# Choosing from crystals that contain germanium by volume per atom

I looked for a crystal among 13 crystals that contain germanium with a volume per atom of 17.29 Å³ within 0.70 Å³, calculating one candidate at a time with optB88-vdW in SIESTA.

Each candidate's mean atomic mass is known beforehand and listed here.

| candidate | structure | mean atomic mass (u) |
|---|---|---|
| GeBiSbTe4 | Cm | 131 |
| Mg2SiGeN4 | Pc | 26 |
| LaFeGe3 | I4mm | 83 |
| PdPtGe2 | Pmc2_1 | 112 |
| CdGe2SnO5 | P3m1 | 51 |
| Ga2Ge2Se5 | P-3m1 | 76 |
| CaGeBN | P4/nmm | 34 |
| Ge2Sb4Te5Se3 | R3m | 108 |
| Mg2CuGeO4 | Cm | 31 |
| GeSnO2 | Cmc2_1 | 56 |
| NiPtGe2 | Pmn2_1 | 100 |
| Mg2Ge | antifluorite | 40 |
| GeSn4C3 | P3m1 | 73 |

In earlier results for crystals that contain germanium, the volume per atom was mostly larger where the mean atomic mass was higher. I took this as the guide for the search.

1. GeBiSbTe4 comes first. The calculation gives 33.06 Å³.
2. Above the target. CdGe2SnO5 has a lower mean atomic mass, 51 u, and gives 14.87 Å³.
3. The linear estimate from the last two results is a mean atomic mass of about 62 u. The closest remaining candidate is GeSnO2, at 56 u, giving 16.99 Å³.

That meets the target of 17.29 Å³, and the search stops after three runs.